The task is to find the strain along a shortest lattice vector under uniaxial stress at which W3SeS5 (single layer) has a band gap of 1.808 eV, within 0.007 eV. Each trial is a PBEsol calculation in GPAW. The calculations can be carried out only at the following settings: 0, +0.75, +1.5 and +2.25 %.

A first calculation at 0 % yields 1.899 eV.

The opening run, at an extreme setting, gave too high a value. That leaves settings on a single side. Next is +1.5 %, with a result of 1.811 eV.

That result is close enough to the target of 1.808 eV, and the search ends after two runs.